# Finding the biaxial strain in the (0001) plane that gives GaInTeSe (R3m) a chosen density

At what biaxial strain in the (0001) plane does the density of GaInTeSe (R3m) reach 5.64 g/cm³, to within 0.01 g/cm³? We answer this with PBE+D3(BJ) calculations in GPAW 26.7.0. Calculations are available only at -3, -2, -1 and 0 %, so the answer has to be one of these settings.

The search opens with a run at -1 %, which gives 5.58 g/cm³. Because stretching a crystal usually lowers its density and the current value is too low, the search moves to -3 %. The result there is 5.72 g/cm³. Drawing a straight line through the last two results, we expect the target near -1.9 %. We therefore run at -2 %, the closest available setting, and obtain 5.65 g/cm³. This lies within the tolerance, so 5.64 g/cm³ counts as reached after three runs in total.